A screen of crystals that contain bismuth by volume per atom

Here the question is which of 15 crystals that contain bismuth gives a volume per atom of 26.8 Å³. A deviation of 0.7 Å³ is allowed. The volume per atom is calculated candidate by candidate, using r2SCAN in the unnamed code. The table below shows the known mean atomic mass of each candidate.

```
candidate   structure  mean atomic mass (u)
Sr6GaBiO2      P4/mmm                  83.6
CaCdBi4O12         Pm                  65.6
Cs2InBiBr6      Fm-3m                 106.9
AlInBiP           R3m                  95.4
LiAgBi2O6          R3                  62.9
Sc2BiSbS4          C2                  68.6
AuSn2Bi2         C222                 170.5
Li2AuBi         F-43m                 105.0
In4BiSbP2          Cm                 106.5
KLiBi2O6          R3m                  56.0
LiZr2BiO6      P4/mmm                  49.4
Ga2BiN3          P3m1                  65.1
BiSb7             R3m                 132.7
Ni3Sn3Bi           Cm                 105.9
AuBiO2           P4mm                 109.5
```

The choice is guided by earlier results. In crystals that contain bismuth, the mean atomic mass and the volume per atom mostly rise together. A higher mean atomic mass points to a larger volume per atom. The search begins with LiZr2BiO6. The volume per atom is 13.8 Å³. This lies below the target. A higher mean atomic mass should help. AlInBiP is taken next, with a mean atomic mass of 95.4 u. The result is 28.5 Å³. The last two results define a straight line. That line meets the target at a mean atomic mass near 90.1 u. So Sr6GaBiO2 is next, at 83.6 u. It yields 27.0 Å³. That is close enough to 26.8 Å³. So this crystal is the answer. It took three runs.